The aim is to find the strain along [0001] under uniaxial stress at which the minimum direct gap of GaInN2 (R-3m) comes to 0.759 eV, within 0.008 eV. Calculations with revPBE in GPAW 26.7.0 are used for this. The crystal structures had been relaxed beforehand with a different method, PBEsol. Calculations are possible at 0, +1, +2 and +3 % and at no other settings.

The search begins at 0 %, with a result of 0.807 eV. The first value, obtained at the extreme setting, exceeds the target. Only one side is left open, and the next run, with +2 %, gives 0.707 eV. Drawing a straight line through the last two results places the target at about +1.0 %. The run is made at +1 %, the nearest setting, and gives 0.759 eV. The target is 0.759 eV, and this result falls within the tolerance. The search ends after three runs.